Search over share of Si replaced by Ge for a chosen volume per atom of Si (Ia-3)

Target: a volume per atom of 19.67 Å³ for Si (Ia-3), within 0.10 Å³. Calculations with LDA in SIESTA search over share of Si replaced by Ge. Runs can be made at 0, 25, 62.5, 87.5 and 100 % and at no other settings.

The first run, at 0 %, gives 17.93 Å³.

The first run used the extreme setting and gave a value that is too low, so only settings on one side remain. The next is 62.5 %, which gives 19.61 Å³.

The result lies within tolerance, and the search is complete after two runs.